The aim is to find the strain along [100] under uniaxial stress that brings the mean nearest-neighbour distance of Au7Pd (Cmmm) to 2.8210 Å, with a tolerance of 0.0030 Å. Runs were done with PET-OMAD-S in UPET. Apart from -3, -2, -1 and 0 %, no settings are accessible to the runs.

The first run, at 0 %, gives 2.8379 Å. The value so far is too high. Since stretching a crystal usually moves its atoms apart, the next run uses -1 %, which gives 2.8205 Å.

This falls within the tolerance, so the search is complete after two runs. If the runs are interpolated, exactly 2.8210 Å corresponds to about -0.97 %.